Candidates: 15 films that contain fluorine. Wanted: an ionisation energy of 9.054 eV, tolerance 0.200 eV. The ionisation energy is computed candidate by candidate with PBEsol in Quantum ESPRESSO 7.5.

Known band gaps from earlier calculations, listed by candidate:

| candidate | crystal structure | film | band gap (eV) |
|---|---|---|---|
| YTeF(100) | P4/nmm | 12.2 Å | 0.795 |
| SrCa2F6(10-10) | P-3m1 | 10.2 Å | 5.886 |
| SnF2(001) | P2_12_12_1 | 12.3 Å | 3.462 |
| CsKF2(110) | P4/mmm | 8.6 Å | 4.474 |
| Sr2Cl3F(010) | – | 13 Å, F at the surface | 5.007 |
| YF3(10-10) | P-3m1 | 17.0 Å | 7.211 |
| MgFeF4(100) | Cmmm | 6.7 Å | 0.177 |
| NaZnF3(001) | Pnma | 5.4 Å | 3.930 |
| Li2PtF6(001) | P4_2/mnm | 9.2 Å | 2.389 |
| BaCaF4(11-20) | R-3m | 10.3 Å | 5.497 |
| LiInF4(010) | Pbcn | 5.9 Å | 4.643 |
| Cs2IF(100) | P4/mbm | 4.4 Å | 2.624 |
| CsRbSnF6(11-20) | P3m1 | 6.2 Å | 5.410 |
| KF(110) | rock salt | 11.3 Å | 4.819 |
| SrBrF(100) | P4/nmm | 10.5 Å | 4.260 |

For films that contain fluorine, earlier results link band gap and ionisation energy. A larger band gap mostly means a higher ionisation energy. The next candidate is chosen on that basis.

First: CsKF2(110). Result: 5.278 eV.

The result is below the target. YF3(10-10) has a larger band gap (7.211 eV) and is tried next. It gives 8.975 eV.

The target was 9.054 eV. This crystal meets it. No further candidates are needed.